Finding the strain along [0001] under uniaxial stress that gives Si5SnC6 (R3) a chosen minimum direct gap

The task: find the strain along [0001] under uniaxial stress at which Si5SnC6 (R3) has a minimum direct gap of 3.303 eV, to within 0.010 eV. We compute with r2SCAN in VASP. Runs are possible at -3, -2, -1 and 0 %, and at no other setting.

We start at 0 % and obtain 3.023 eV. The first run uses the extreme setting and gives a value that is too low. Only settings on one side remain, so the search moves to -1 %, which gives 3.110 eV. The last two runs, joined by a straight line, reach the target near -3.2 %. The run at -3 %, the nearest setting, returns 3.305 eV. With this run the target 3.303 eV is met within the tolerance. The search is complete after three runs.